We determine at what biaxial strain in the (010) plane the in-plane stress of Ni2Pd (Immm) comes to -4.6 GPa within a tolerance of 0.4 GPa. The calculations are carried out with MEAM in LAMMPS. The setup permits computations at -2, -1, +1 and +2 %, and no further settings are included in the series.

Starting at -1 %, we obtain -2.0 GPa.

As the current result is too high and more stretching needs more tensile stress, the search continues on the side this indicates, with -2 %. That run gives -4.3 GPa.

The target of -4.6 GPa is thus met within the tolerance, which concludes the search.